At which share of Se replaced by S does the refractive index of ZnSe (zinc blende) reach 2.53, within 0.01? I answer this with PBEsol calculations in VASP. Only the settings 25, 50, 75 and 100 % can be calculated here.

The first run, at 50 %, gives 2.59.

Too high so far. Since a single run does not fix the direction, I run at 100 % as well and get 2.46.

From a straight line through the last two points, the target should lie at about 73 %. The closest setting I can use is 75 %, and it gives 2.53.

This is within the tolerance, so I stopped after three runs.

The table below lists all runs described above, in the order I made them.

```
share replaced (%)  long-wavelength refractive index
50                                              2.59
100                                             2.46
75                                              2.53
```